To find where the density of Cu2ZnSnS4 (I-4) equals 4.610 g/cm³ within 0.006 g/cm³, we vary the biaxial strain in the (110) plane and calculate each setting with PBEsol in VASP. We compute this quantity only at 0, +0.8, +1.6 and +2.4 %.

The search begins at 0 %, which yields 4.692 g/cm³.

With the current value too high, we turn to +0.8 %, because stretching a crystal usually lowers its density. This run yields 4.649 g/cm³.

The straight line through the two most recent points crosses the target at roughly +1.53 %. Running at +1.6 %, as close as the settings allow, gives 4.606 g/cm³.

This result lies within the tolerance, and the search ends.

The table below lists all runs described above in the order in which we performed them.

| strain (%) | density (g/cm³) |
|---|---|
| 0 | 4.692 |
| 0.8 | 4.649 |
| 1.6 | 4.606 |